Identifying a crystal with a specified band gap among crystals of space group C2/m

Which of 10 crystals of space group C2/m has a band gap of 0.60 eV, within 0.10 eV? Candidates are calculated one at a time with TPSS in VASP. Before the calculations, the structures were relaxed using PBE+D3(BJ).

For all candidates the mean atomic mass is known in advance. The values are:

```
candidate  mean atomic mass (u)
BiSbS3                     85.4
SnSeS                      76.6
WMoS4                      68.0
InSbS3                     66.6
TaWSe4                    113.4
CdPTe3                    105.2
AlCl3                      33.3
WSeS                       98.3
ZrHf2S6                    71.2
Mg2SnBr6                   71.9
```

For crystals of space group C2/m, earlier results indicate that the band gap is mostly smaller when the mean atomic mass is higher. This rule guided the next choice.

1. The first calculation is for WMoS4 and gives 0.82 eV.
2. The result is too high, so a crystal with a higher mean atomic mass is chosen next: ZrHf2S6, with 71.2 u. It gives 0.82 eV.
3. Too high a value calls for a higher mean atomic mass. The next candidate, SnSeS with 76.6 u, gives 0.79 eV.
4. A straight line through the last two results puts the target at a mean atomic mass of about 110.8 u. Of the crystals left, TaWSe4 comes nearest, at 113.4 u, and gives 0.00 eV.
5. From the last two results, a linear estimate gives roughly 85.5 u for the mean atomic mass. The candidate left that comes nearest is BiSbS3 (85.4 u). It gives 0.57 eV.

Since the result agrees with 0.60 eV, this crystal is the one that was looked for.